The question here is at which pressure the lattice parameter c of InAgO2 (R-3m) reaches 18.958 Å, within 0.010 Å. We answer it with PET-OMat-S+D3(BJ) calculations in UPET 0.3.1. The available settings are limited to 0, 4, 8 and 16 GPa.

The first run, at 0 GPa, gives 19.036 Å. Our current value is too high, and pressure usually shortens the lattice parameters. The search therefore moves to 8 GPa, which gives 18.890 Å.

A straight line through the last two runs reaches the target at about 4.3 GPa. The nearest setting available is 4 GPa, which gives 18.954 Å. The result falls within the tolerance, so the search is finished after three runs.

Here is a summary of all the runs above, kept in the order in which they were carried out.

```
pressure (GPa),c (Å)
0,19.036
8,18.890
4,18.954
```